# Finding a crystal with a set band gap among crystals of space group P2_1/c

We are looking among 12 crystals of space group P2_1/c for one with a band gap of 3.79 eV, to within 0.20 eV. Each candidate is calculated separately with PBEsol in the unnamed code. Before starting, it helps to have the mean nearest-neighbour distance of each candidate at hand. These values come from earlier calculations:

| candidate | mean nearest-neighbour distance (Å) |
|---|---|
| FeSbTe | 2.499 |
| SrTiGeO5 | 1.860 |
| SnO2 | 1.987 |
| GeO2 | 1.746 |
| CO2 | 1.367 |
| ScAl2BiO6 | 1.848 |
| NaSb | 3.034 |
| RbSeCF3 | 1.728 |
| LiTaO3 | 1.914 |
| HfSe2 | 2.645 |
| ZrHfO4 | 2.085 |
| SiO2 | 1.615 |

To pick candidates we lean on earlier results for crystals of space group P2_1/c: those with a larger mean nearest-neighbour distance mostly have a smaller band gap.

First up is GeO2, with a result of 3.08 eV. The result is below the target. We move to a smaller mean nearest-neighbour distance and pick RbSeCF3 (1.728 Å), which gives 3.68 eV. That is close enough to 3.79 eV, and this crystal is the one we were after.